**Selecting from crystals of space group C2 that contain chlorine by maximum zone-centre phonon frequency without LO shift**

Which of 9 crystals of space group C2 that contain chlorine has a maximum zone-centre phonon frequency without LO shift of 269 cm⁻¹, to within 30 cm⁻¹? We calculate the maximum zone-centre phonon frequency without LO shift with PET-OMat-S in UPET, one candidate at a time.

The mean atomic mass is already known for every candidate and is listed below.

```
candidate    mean atomic mass (u)
Cu6HS2Cl                       48
Au4N3Cl3                       94
K6HS2Cl                        34
Na6HS2Cl                       24
Al2Ga2P3Cl3                    39
Cd4Sb6ICl                     112
Cu6TeSCl2                      61
Cu2NCl                         44
Cd4Bi6ICl                     155
```

Earlier results for crystals of space group C2 that contain chlorine show that those with a higher mean atomic mass mostly have a lower maximum zone-centre phonon frequency without LO shift. This guides the choice of the next candidate.

We start with Au4N3Cl3, whose maximum zone-centre phonon frequency without LO shift comes out as 618 cm⁻¹. That is too high, so next we take a crystal with a higher mean atomic mass: Cd4Bi6ICl, whose mean atomic mass is 155 u. It gives 171 cm⁻¹. The value is below the target, so we turn to a crystal with a lower mean atomic mass. For Cd4Sb6ICl, at 112 u, the result is 176 cm⁻¹. It is worth recording where this search finishes. The bounds on the mean atomic mass are 94 u and 112 u, fixed by the results so far and by the guiding rule, and no untried crystal falls between them. The best we managed was 176 cm⁻¹, for Cd4Sb6ICl, after three runs in total.